We search 9 crystals of space group Fm-3m that contain bromine for one with a lattice parameter a of 10.452 Å. A deviation of up to 0.040 Å is accepted. Each candidate is calculated in turn with PBEsol in ABINIT. For every candidate, the mean atomic mass is known beforehand. The following table gives it.

\begin{tabular}{lr}
\hline
candidate & mean atomic mass (u) \\
\hline
Cs2InAgBr6 & 96.79 \\
Rb2SeBr6 & 81.04 \\
Rb2TeBrF6 & 49.24 \\
K2TeBrF6 & 39.97 \\
Rb3SbBr6 & 85.76 \\
K2SeBr6 & 70.73 \\
Cs2TeBrF6 & 58.73 \\
Rb2SnBr6 & 85.45 \\
Cs2SeBr6 & 91.58 \\
\hline
\end{tabular}

Within crystals of space group Fm-3m that contain bromine, crystals with a higher mean atomic mass mostly show a larger lattice parameter a. This comes from earlier results. It guides which candidate we try.

The first candidate is Cs2InAgBr6. Its lattice parameter a comes out at 10.915 Å. This result is too high. A crystal with a lower mean atomic mass is tried next. That is Rb2SeBr6, with a mean atomic mass of 81.04 u. It gives 10.476 Å. The value meets the target of 10.452 Å. The search ends with this crystal.